Calculations with SevenNet-0 in SevenNet are used to determine the share of Ge replaced by C at which the mean nearest-neighbour distance of Ge (diamond) equals 1.603 Å, within 0.030 Å. The settings at which a calculation may be performed are restricted to 0, 50, 87.5 and 100 %.

The first run, at 100 %, gives 1.546 Å. A result that is too low was obtained at the extreme setting used first. Hence only the settings on the remaining side need be considered. With 50 %, the value 1.992 Å is found. The results at 50 % and 100 % bracket the target. A run is therefore made at 87.5 %, between the two, and 1.613 Å is found. Since this lies within the tolerance, no further run is needed.